The question was which of 10 crystals with the rock-salt structure had a longitudinal speed of sound of 9.91 km/s, within 0.20 km/s. We calculated the longitudinal speed of sound one candidate at a time, with LAK in VASP 6.6.1.

The table shows the volume per atom of the candidates, as found in earlier calculations.

| candidate | volume per atom (Å³) |
|---|---|
| TaN | 10.930 |
| ZnO | 10.112 |
| TaC | 11.341 |
| TiN | 9.759 |
| TiC | 10.382 |
| GeTe | 28.499 |
| ZrN | 12.394 |
| LaP | 28.750 |
| MgO | 9.282 |
| HfC | 12.670 |

Earlier results for crystals with the rock-salt structure showed a pattern. Those with a larger volume per atom mostly had a lower longitudinal speed of sound. This guided the choice.

We started with LaP. It gave 5.32 km/s.

The result was below the target. We chose HfC, whose volume per atom was smaller at 12.670 Å³. It gave 6.42 km/s.

That was too low. So a crystal with a smaller volume per atom came next: MgO, with 9.282 Å³. It gave 9.94 km/s.

That was within the tolerance, so this crystal was the one sought. No more crystals were tried.